### Biaxial strain in the (001) plane needed for a given strain normal to the plane in BaSrTi2O6 (Cm)

Which biaxial strain in the (001) plane gives BaSrTi2O6 (Cm) a strain normal to the plane of 4.315 %, to within 0.600 %? MACE-MPA-0 runs in MACE settle this. Runs are possible only at the following settings: -3, -1.5, +1.5 and +3 %.

First run: -3 %, giving 5.583 %. The result so far is too high. As a crystal that is stretched in a plane usually gets thinner across it, the search moves to -1.5 %, which yields 2.355 %. Neither -3 % nor -1.5 %, which are neighbours, gives a result within the tolerance of the target, although 4.315 % lies between their results. The best is -3 % at 5.583 %. Interpolating linearly gives about -2.4 % for the target.